The biaxial strain in the (001) plane at which SiGe2Sn (I-42d) reaches a target volume per atom

This section searches for the biaxial strain in the (001) plane that brings the volume per atom of SiGe2Sn (I-42d) to 24.725 Å³, within 0.060 Å³. All runs use PET-OMAD-S in UPET. The calculations are possible at -3, -1.5, 0, +1.5 and +3 % and at no other setting.

The search starts at +3 %, where the result is 25.141 Å³.

The current value is too high, and stretching a crystal usually gives it more volume. The next setting is therefore 0 %. It returns 24.530 Å³.

A linear estimate from the last two points puts the target at about +1.0 %. The closest setting available is +1.5 %, and it yields 24.854 Å³.

Settings 0 % and +1.5 % sit next to each other, and their results enclose 24.725 Å³. Neither one is close enough, so the search ends without a match. The nearest result comes from +1.5 % (24.854 Å³). Interpolating linearly between them gives about +0.9 %.